In this example we have 11 crystals of four elements and want to find one whose formation energy is -2.774 eV/atom, within 0.100 eV/atom. The formation energy is calculated for one candidate at a time, using PBEsol in the unnamed plane-wave code.

The mean nearest-neighbour distance of each candidate is already known from earlier calculations, and the table below lists it.

```
candidate           mean nearest-neighbour distance (Å)
Cs3VCr2F12 (Amm2)                                 2.091
InAgAuSn (P3m1)                                   2.803
ZrTiNb2N4 (I-4m2)                                 2.167
GaIn3SbP3 (R3m)                                   2.491
RbTlPb2I6 (P4/mmm)                                3.343
TiNbCN (P4mm)                                     2.153
Y2I2NCl (P-4m2)                                   2.838
Th2AsIO2 (P4mm)                                   2.618
Cs2PtBr3F3 (Fmm2)                                 2.459
Co2PdRuSi8 (Pmmm)                                 2.322
KBaTa2O6 (Fm-3m)                                  2.181
```

A helpful pattern comes from earlier results for crystals of four elements: when the mean nearest-neighbour distance is larger, the formation energy is mostly higher too. We use this to decide where to look.

For InAgAuSn, the first candidate, the result is -0.136 eV/atom. The result is too high. Following our rule, we turn to Cs3VCr2F12, which has a smaller mean nearest-neighbour distance of 2.091 Å, and obtain -2.798 eV/atom. So this is the crystal we were looking for, with a result close enough to -2.774 eV/atom. The search took two runs.